Calculations with PBE+D3(BJ) in Quantum ESPRESSO determine the refractive index of 9 crystals of three elements, one at a time, until one comes to 2.661, within 0.030.

Earlier calculations provide the minimum direct gap of all candidates. They are listed here.

| candidate | minimum direct gap (eV) |
|---|---|
| ZnPb3O4 (P4mm) | 1.781 |
| BiIO (P4/nmm) | 1.850 |
| LiCuBr2 (P-4m2) | 1.809 |
| BiSbI6 (R3) | 2.140 |
| SnPbCl6 (R3) | 2.611 |
| BiBrO (P4/nmm) | 2.375 |
| SiGeN2 (R3m) | 2.191 |
| MgB2H8 (P-3m1) | 4.734 |
| AlPS4 (I222) | 2.539 |

Earlier results for crystals of three elements show that those with a larger minimum direct gap mostly have a lower refractive index. This trend guided the choice of candidates.

The first candidate is SiGeN2, with a refractive index of 2.523.

The target lies above this value, so BiIO, at a smaller minimum direct gap of 1.850 eV, is calculated next: 2.829.

A straight line through the last two points suggests a minimum direct gap of about 2.037 eV, so BiSbI6, with 2.140 eV, is next. It gives 2.679.

The crystal matches the target of 2.661. The search ends after three runs.